## Pressure and the mean nearest-neighbour distance of HfNb5CN5 (P3m1)

For HfNb5CN5 (P3m1), the pressure is varied until the mean nearest-neighbour distance reaches 2.1906 Å, within 0.0009 Å. Each value comes from r2SCAN in VASP 6.6.1. Settings available for runs: 0, 4, 8 and 12 GPa. Intermediate values are not covered.

Starting at 0 GPa, the result is 2.1943 Å. So far the result is too high. It is known that pressure usually brings the atoms closer together, so 4 GPa is the next setting to try. It gives 2.1900 Å. This matches the target of 2.1906 Å within tolerance. The search stops after two runs.